### Choosing one of the crystals of space group R3 that contain oxygen by its minimum direct gap

I tried to identify which of 9 crystals of space group R3 that contain oxygen has a minimum direct gap matching 1.977 eV within 0.060 eV. For this I ran revTPSS calculations in VASP, one candidate at a time. The crystal structures used here had already been relaxed with r2SCAN. Since the mean atomic mass was already available for all candidates, I collected it in this table.

```
candidate   mean atomic mass (u)
ZnSn2PbO6                   60.6
Sc3GaO6                     30.1
BaCaScNbO6                  41.1
MgZnSn2O6                   42.3
Sc2AlBiO6                   42.2
AlIn3O6                     46.7
BaSrScNbO6                  45.9
Li2TaBiO6                   50.0
ZnCdSn2O6                   51.1
```

For crystals of space group R3 that contain oxygen, earlier results suggest that the minimum direct gap is mostly smaller when the mean atomic mass is higher. I used this rule to pick candidates.

My first calculation was for Sc3GaO6, with a result of 4.580 eV. This was too high, so I chose a crystal with a higher mean atomic mass next: ZnCdSn2O6, whose mean atomic mass is 51.1 u. It gave 1.079 eV. Using the last two results for a linear estimate, I expected the target at a mean atomic mass of about 45.7 u. Among the remaining crystals, BaSrScNbO6 with 45.9 u was the nearest, and its result was 3.023 eV. I drew a straight line through my last two results, which reaches the target at a mean atomic mass of roughly 48.7 u. I therefore chose Li2TaBiO6, whose mean atomic mass is 50.0 u, and got 2.018 eV. This crystal is the one I was looking for, so the search ended there.